At what pressure does the lattice parameter b of Sb4N3F3 (C2/m) come to 3.497 Å, within 0.002 Å? The runs below, done with PBEsol in VASP, answer this. I should say that runs are possible at 0, 3, 6 and 12 GPa and at nothing in between.

The first setting tried was 0 GPa, and it gave 3.494 Å. Next comes 3 GPa, with a result of 3.498 Å. The reason for this choice is that the first run, at an end of the available settings, gave a value that was too low, which leaves only one side open. That meets the target within the tolerance, so there was no need to go further. In all, the search used two runs. An interpolation between the runs suggests that exactly 3.497 Å would be reached near 2.25 GPa.